Task: find the biaxial strain in the (0001) plane that brings the band gap of MoS2 (P6_3/mmc) to 0.69 eV. The result may deviate by 0.03 eV. We compute with PBE in PySCF. A separate relaxation with PBE+D3(BJ) gave the crystal structures. Only the following settings can be computed: 0, +0.75, +1.5 and +2.25 %.

The first run is at 0 %. It gives 0.81 eV. An extreme setting was tried first. The value there is too high. Only one direction is left open. Setting +1.5 % is run next. It yields 0.77 eV. The last step went the right way but not far enough. So the next run is at +2.25 %, further on. It gives 0.63 eV. The settings +1.5 % and +2.25 % are neighbours. The target 0.69 eV lies between their results. Neither result is within the tolerance. The closest is +2.25 %, with 0.63 eV. A straight line between the two results reaches the target at about +1.93 %.